Among 14 crystals that contain lead, a crystal with a formation energy of −2.830 eV/atom (tolerance 0.100 eV/atom) was sought. Each candidate was calculated in turn with RPA@r2SCAN in VASP 6.6.1. The structures were not relaxed in these runs. They had been relaxed earlier with r2SCAN.

Known values of the mean atomic mass for the candidates are tabulated below.

| candidate | structure | mean atomic mass (u) |
|---|---|---|
| ZrAl2PbO6 | R32 | 45 |
| Sn2PbS3 | P-3m1 | 90 |
| SiPb2O4 | I4/mmm | 72 |
| CdPbS2 | P4/mmm | 96 |
| Zn2PbS3 | P-3m1 | 72 |
| Pb2SeS | P-4m2 | 131 |
| SiPbP2 | I-42d | 74 |
| Ba2ZrPbO6 | Fm-3m | 67 |
| PbS | rock salt | 120 |
| CaGe2PbO6 | Fm-3m | 49 |
| BaPbO3 | cubic perovskite | 79 |
| SrPb3O4 | Pm-3m | 97 |
| Ti2SnPbO6 | I4mm | 52 |
| ZrPbN2 | R-3m | 82 |

Previous results for crystals that contain lead had shown that a higher mean atomic mass was mostly accompanied by a higher formation energy, and the next pick was based on this.

The first candidate was BaPbO3, with a formation energy of −1.902 eV/atom. With the result too high, the search moved to a lower mean atomic mass: Ti2SnPbO6 (52 u), which gave −2.455 eV/atom. Since the value exceeded the target, ZrAl2PbO6 was chosen for its lower mean atomic mass of 45 u. The result was −2.810 eV/atom. This crystal matched the requirement, and the search ended after three runs.